Search across crystals that contain nitrogen for a given electronic permittivity

The aim is to find, among 12 crystals that contain nitrogen, one with an electronic permittivity of 3.2 within 0.2. Candidates are calculated one by one using r2SCAN in the unnamed plane-wave code. Earlier calculations give the following values of band gap for the candidates.

```
candidate          band gap (eV)
Si2N2O (Cmc2_1)            5.611
CuAg2Se3C3N3 (Cm)          2.027
ScAl2InN4 (Pmmm)           2.515
Y2Sc2Ga3N7 (Imm2)          1.381
YAlGaN3 (P3m1)             1.398
Sc3AlGaInN6 (Cm)           1.707
Ge3N4 (P31c)               2.773
ScAlGa2N4 (P-42m)          3.001
CN (Pnnm)                  4.131
ScAl2N3 (P6_3mc)           3.600
Ge3N4 (I-43d)              2.394
Al2Ga4PN5 (C2)             1.429
```

Among crystals that contain nitrogen, a larger band gap has mostly gone with a lower electronic permittivity in earlier results. The search uses this to decide which candidate to try.

1. First, Ge3N4 (P31c) is calculated, giving 4.8.
2. Too high. The next choice is CN, whose band gap of 4.131 eV is larger, and it yields 5.1.
3. The result for CN moved away from the target, contrary to the rule of thumb, so the band gap does not determine the outcome on its own. The search continues. As the value exceeds the target, a crystal with a larger band gap is chosen next. This is Si2N2O, at 5.611 eV, and the result is 3.2.

The value is close enough to 3.2, so this is the crystal required.